The biaxial strain in the (0001) plane is to be found at which Si6GeSn5 (P3m1) has a density of 4.38 g/cm³, within 0.01 g/cm³. Calculations are done with PBE in VASP. Runs can be performed at the following settings only: -3, -2, -1 and 0 %.

The search begins at −2 %, which gives 4.45 g/cm³. So far the result is too high. It is known that stretching a crystal usually lowers its density. The next setting was therefore 0 %, which gave 4.30 g/cm³. A linear estimate from the last two runs puts the target near −1.1 %. The closest setting available is −1 %, which gives 4.38 g/cm³. This is close enough to the target. The search was completed in three runs.

All runs described above are listed below in the order in which they were made.

| strain (%) | density (g/cm³) |
|---|---|
| −2 | 4.45 |
| 0 | 4.30 |
| −1 | 4.38 |